This search looks for the pressure that brings the volume per atom of B2PN (P3m1) to 9.217 Å³, within 0.040 Å³, using GFN1-xTB in tblite. The settings open to us are limited to 0, 1.5, 3 and 6 GPa.

Starting at 0 GPa: 10.000 Å³. Pressure lowers the volume per atom. With the current value too high, that points to 1.5 GPa, which gives 9.694 Å³.

By a straight line through the last two points, the target lies at about 3.8 GPa. The run at 3 GPa, the closest setting available, gives 9.491 Å³. A linear estimate from the last two runs points to about 5.0 GPa. The closest available setting, 6 GPa, gives 9.204 Å³. Close enough to 9.217 Å³, and the search stops here.